At what biaxial strain in its plane does TaTe2 (single layer) attain a work function of 5.292 eV, to within 0.009 eV? Calculations with LDA in GPAW 26.7.0 are used to answer this. Calculations are available only at the following settings: 0, +1.5, +3 and +4.5 %.

Starting at 0 %, one obtains 5.160 eV. The first run lay at the limit of the available settings, and its value is too low. Of the settings left, +1.5 % is taken next. The result is 5.223 eV.

A linear estimate from the last two runs places the target near +3.1 %. The closest setting available is +3 %, which yields 5.286 eV. This value satisfies the tolerance, and the search therefore ends.

The table that follows lists each of the runs described above, ordered as they were performed.

| strain (%) | work function (eV) |
|---|---|
| 0 | 5.160 |
| 1.5 | 5.223 |
| 3 | 5.286 |